Out of 11 crystals that contain indium, the goal is one with a minimum direct gap of 1.4 eV, within 0.2 eV. Candidates are calculated one after another with PBE0@PBE in GPAW 26.7.0. Before these calculations, the structures had been relaxed with a different method, r2SCAN.

Here are the candidates with their mean atomic mass, which is known beforehand.

```
candidate          mean atomic mass (u)
Zn2Al3InO8 (R-3m)                 32.47
Al2InN3 (Cmc2_1)                  35.13
AlGa2In3P6 (Cm)                   58.06
KInAg2F6 (Fm-3m)                  48.36
InF3 (R-3c)                       42.95
InP (wurtzite)                    72.90
InAlN2 (I-42d)                    42.45
InPO4 (Pnma)                      34.96
Al2In3Sb5 (Imm2)                 100.72
AlGaInN3 (P2_1)                   42.26
In3BN4 (Pm)                       51.41
```

Looking at earlier results for crystals that contain indium, the ones with a higher mean atomic mass mostly show a smaller minimum direct gap, so the mean atomic mass serves as a guide in the choice.

The calculation for Zn2Al3InO8, the first candidate, gives 5.4 eV. To bring the value down, the next candidate needs a higher mean atomic mass. That is AlGa2In3P6, with 58.06 u, which gives 2.3 eV. A straight line through the last two results puts the target at a mean atomic mass of about 65.49 u. Of the remaining candidates, InP comes nearest (72.90 u), and it gives 2.0 eV. We are above the target, so I chose Al2In3Sb5, which has a higher mean atomic mass (100.72 u). The calculation gives 1.4 eV. So this crystal is the one, found after four runs.